### Selection of films that contain tungsten with a given surface energy

We search 11 films that contain tungsten for a surface energy of 3.15 J/m², within 0.10 J/m², calculating one candidate at a time with r2SCAN in the unnamed plane-wave code.

For each candidate, the mean nearest-neighbour distance from earlier calculations is given in the table.

```
candidate     crystal structure    film  mean nearest-neighbour distance (Å)
Ir3W(10-11)            P6_3/mmc  12.9 Å                                2.646
TaW3Mo(010)                Fmm2   4.5 Å                                2.601
WPbO4(001)               I4_1/a   9.0 Å                                1.913
TiWO4(100)                 Cmmm  13.3 Å                                1.910
Ta3WMo2(110)             P4/mmm   4.5 Å                                2.659
Pt3W(100)                I4/mmm   7.8 Å                                2.629
NbWO4(010)                 Cmmm  14.1 Å                                1.960
TaW(010)                   Cmmm  13.9 Å                                2.746
WGe2(101)                I4/mmm   9.2 Å                                2.637
Ta2NbW5(100)             I4/mmm   4.5 Å                                2.638
CaWO4(101)               I4_1/a   9.5 Å                                1.875
```

Since earlier results for films that contain tungsten mostly pair a larger mean nearest-neighbour distance with a higher surface energy, the candidates are chosen accordingly. The first candidate is NbWO4(010), with a surface energy of 1.27 J/m². Being below the target, this calls for a larger mean nearest-neighbour distance. TaW3Mo(010), at 2.601 Å, gives 3.17 J/m². This crystal satisfies the tolerance and is the one looked for, and the search concludes after two runs.